Tuning the biaxial strain in the (001) plane to reach a chosen mean nearest-neighbour distance for LuYV2O8 (I-4m2)

Using PBE in Quantum ESPRESSO 7.5, we searched for the biaxial strain in the (001) plane at which the mean nearest-neighbour distance of LuYV2O8 (I-4m2) equalled 1.8231 Å within 0.0010 Å. Calculations were limited to the settings 0, +1, +2 and +3 %.

A first run was made at 0 %. It gave 1.8100 Å. Given a value that was too low, and given that stretching a crystal usually moves its atoms apart, the search moved to +1 %. The calculation returned 1.8168 Å. A straight line through the last two runs reached the target at about +1.9 %. The nearest available setting was +2 %, which gave 1.8236 Å. At +2 %, the value of 1.8236 Å met the target, and three runs had been needed in all.

The table below lists every run described above, in the order in which it was carried out.

```
strain (%)	mean nearest-neighbour distance (Å)
0	1.8100
1	1.8168
2	1.8236
```